# Finding the biaxial strain in the (001) plane that gives VB (Cmcm) the wanted mean nearest-neighbour distance

The goal is a mean nearest-neighbour distance of 2.0181 Å, within 0.0004 Å, for VB (Cmcm). The setting to adjust is the biaxial strain in the (001) plane, and each run uses PET-OMat-S in UPET 0.3.1. The settings that can be run are -0.75, 0, +0.75 and +1.5 %, and nothing in between.

We start at 0 % and obtain 2.0151 Å. So far the result is too low, and it is known that stretching a crystal usually moves its atoms apart. The search therefore continues with +1.5 % and obtains 2.0206 Å. Drawing a straight line through the last two results gives an estimate of about +0.82 %. We run at +0.75 %, the nearest available setting, and get 2.0179 Å. Since this is within the tolerance, no further runs are needed. In total the search took three runs.